Which of 15 crystals of space group I4mm has a maximum zone-centre phonon frequency without LO shift of 366.2 cm⁻¹, within 20.0 cm⁻¹? Candidates are calculated one at a time with PET-OMat-S in UPET.

The following bulk moduli come from earlier calculations on the candidates.

```
candidate  bulk modulus (GPa)
AlCuAg                  107.3
ZrHfNbN3                260.9
Ti2VC2N                 265.2
NiCuRu                  196.8
AlCoCu                  152.3
NdIrGe3                  97.7
Al6CoCuMo               100.7
LaGaNi2Si               101.2
MnAlMo                  192.7
LaGa3Rh                  77.8
ScAlGaN3                209.5
FeCoPt                  181.8
ZrHfIn6                  75.2
Ti2NbCN2                260.6
NiCu4Ag2                126.0
```

Earlier results for crystals of space group I4mm indicate that those with a higher bulk modulus mostly have a higher maximum zone-centre phonon frequency without LO shift, and the search uses this. First, AlCuAg is calculated. Its maximum zone-centre phonon frequency without LO shift is 241.5 cm⁻¹. This is too low, so the next candidate has a higher bulk modulus: AlCoCu, with 152.3 GPa. It gives 312.0 cm⁻¹. The linear estimate from the last two results is a bulk modulus of about 186.9 GPa. The closest candidate left is FeCoPt, at 181.8 GPa, which gives 243.5 cm⁻¹. FeCoPt runs against the heuristic: its result lies further from the target. Other factors than bulk modulus matter, so the search continues. Next, with a higher bulk modulus: ScAlGaN3 (209.5 GPa), giving 697.9 cm⁻¹. From a straight line through the last two runs, the target lies near a bulk modulus of 189.3 GPa. MnAlMo (192.7 GPa) is nearest among the rest and gives 361.9 cm⁻¹. With this crystal the target 366.2 cm⁻¹ is met, and the search ends after five runs.